To establish the share of Si replaced by Sb that gives LaTi3Si4 (Pm) a lattice parameter a of 5.325 Å (tolerance 0.008 Å), a series of PBE calculations was performed with CP2K. Runs are available at 0, 6.25, 12.5 and 25 % and at no other settings.

The search started at 25 %, where the value obtained was 5.422 Å.

An extreme setting was used for the first run, and its value exceeded the target. The remaining candidates therefore all lay to one side of it. Moving to 12.5 % gave 5.350 Å.

From a linear estimate through the last two runs, the target should be reached at roughly 8.2 %. At 6.25 %, the closest accessible setting, the value was 5.322 Å.

With this value inside the tolerance, the search was concluded.